# Finding the pressure that gives CdS (wurtzite) the wanted band gap

This entry tracks the search for the pressure that brings the band gap of CdS (wurtzite) to 1.157 eV, within 0.008 eV, using PBE calculations in Quantum ESPRESSO. Runs exist for 0, 1, 2, 3 and 4 GPa and for no other settings.

Starting at 0 GPa, we get 1.111 eV.

At the end of the range, the first run gave a value that is too low. That leaves settings on one side only. Next is 1 GPa, which gives 1.154 eV.

This lands within the tolerance around the target of 1.157 eV, so no further runs are needed.